**Search over biaxial strain in the (001) plane for a chosen band gap of SnO2 (rutile)**

Using PBE in VASP, I searched for the biaxial strain in the (001) plane at which SnO2 (rutile) has a band gap of 0.603 eV, to within 0.010 eV. The available runs cover -1, 0, +1 and +2 % and nothing in between.

The run at -1 % comes out at 0.718 eV.

My first run used a setting at one end of the available range, and the value came out too high. That left only the settings on one side. I ran +1 % next, and it gave 0.565 eV.

The target lies between the results at -1 % and +1 %, so I run 0 %, between them. It gives 0.637 eV.

I found no setting that works. 0 % and +1 % are neighbouring settings, and the target of 0.603 eV lies between their results, but neither result is within the tolerance. The closer one is 0 %, at 0.637 eV. A straight line between the two results reaches the target at about +0.5 %.